This search seeks the biaxial strain in the (0001) plane for which CuAu2 (P-3m1) has a mean nearest-neighbour distance of 2.6476 Å, with a tolerance of 0.0009 Å. Each run is an AM05 calculation performed in VASP. Calculations are available only at the following settings: -0.75, 0, +0.75 and +1.5 %.

The first run, at 0 %, gives 2.6458 Å.

The value is too low. Since one run alone does not indicate the direction, a further calculation is performed at +1.5 %. It yields 2.6366 Å.

The last step moved away from the target. The next run is therefore made on the other side, at -0.75 %, and gives 2.6505 Å.

The settings -0.75 % and 0 % are neighbours, and the target of 2.6476 Å lies between their results, but neither result is within the tolerance. The closer of the two is 0 %, with 2.6458 Å. A linear interpolation between them reaches the target at about -0.29 %.